### Setting the biaxial strain in the (0001) plane to hit a target mean nearest-neighbour distance for Si2Ge (P-3m1)

The mean nearest-neighbour distance of Si2Ge (P-3m1) should come to 2.3884 Å, within 0.0010 Å. I searched for the biaxial strain in the (0001) plane that does this, using PBEsol in GPAW 26.7.0. Keep in mind that the settings are limited to 0, +1.2, +2.4 and +3.6 %.

The first run, at 0 %, gave 2.3665 Å. The value is too low. From physics, stretching a crystal usually moves its atoms apart. So the next run uses +2.4 %. The result is 2.3810 Å. From the last two runs, a linear estimate gives roughly +3.6 %. So I ran +3.6 %, the nearest setting. That gave 2.3883 Å. This lies within the tolerance of the target. The search took three runs.